The question is at which pressure the lattice parameter c of MnS (NiAs type) reaches 5.67 Å, within 0.01 Å. We answer it with PBE calculations in VASP. Keep in mind that calculations are possible at 0, 3, 6 and 9 GPa and at no other settings.

We begin with 0 GPa, which yields 5.93 Å. Known from physics: pressure usually shortens the lattice parameters. With the current value too high, the search moves to 3 GPa and obtains 5.86 Å. A straight line through the two latest points gives about 11.1 GPa. We run the nearest available setting, 9 GPa, and get 5.67 Å. The target is reached within the tolerance after three runs, and the search is complete.